For Co3Cu (P-6m2), I need the share of Co replaced by Ni that brings the lattice parameter c to 8.2032 Å, within 0.0020 Å. The runs use PET-OMat-S in UPET 0.3.1. The available settings are 0, 3.7, 8.33 and 16.67 %, and nothing in between.

I start at 16.67 %. It gives 8.2299 Å. Since the first run sat at an extreme setting and gave too high a value, only one direction is left to search. The next run used 8.33 %. It gave 8.2113 Å. From a straight line through the last two runs: about 4.7 %. Next run at 3.7 %, the closest I can use. Result: 8.2045 Å. That is within the tolerance, so I stop here.